The aim is to find the pressure at which the lattice parameter a of Mg3Al2O6 (R3m) equals 3.0472 Å to within 0.0030 Å. I use rigid-ion Morse calculations carried out with LAMMPS. Calculations were feasible at 0, 4, 8 and 12 GPa and at no other setting.

A first calculation at 0 GPa results in 3.1103 Å. At this point my result was too high. It is known that pressure usually shortens the lattice parameters, so the next setting I chose was 4 GPa, and it yielded 3.0872 Å. Drawing a straight line through the two most recent results, I place the target at about 10.9 GPa. The calculation at 12 GPa, the closest setting available, yields 3.0471 Å. This is close enough to 3.0472 Å to meet the tolerance, and I stopped there.